# Crystals of two elements screened by Debye temperature

Which of 9 crystals of two elements has a Debye temperature of 103.54 K, within 10.00 K? We calculate the Debye temperature with PET-OMat-S in UPET 0.3.1, one candidate at a time.

For each candidate we already know the mean atomic mass. The table lists it.

| candidate | mean atomic mass (u) |
|---|---|
| FeSe (rock salt) | 67 |
| ZrN (NiAs type) | 53 |
| TiZn2 (cubic Laves) | 60 |
| InCo (CsCl type) | 87 |
| Cu3Ir (I4/mmm) | 96 |
| Cu4W (I4/m) | 88 |
| Rb2Bi3 (Fmmm) | 160 |
| CoNi3 (I4/mmm) | 59 |
| Al7Pt (Fm-3m) | 48 |

Earlier results give us a rule of thumb for crystals of two elements. When the mean atomic mass is higher, the Debye temperature is mostly lower. This guides which candidate we try.

First up is CoNi3, with a Debye temperature of 491.45 K. The result is too high. We move to a higher mean atomic mass and take Cu3Ir (96 u). It gives 293.02 K. This is too high, so we go to a crystal with a higher mean atomic mass. That is Rb2Bi3, with 160 u. Its result is 97.35 K. So the search ends here, after three runs. This is the crystal we wanted.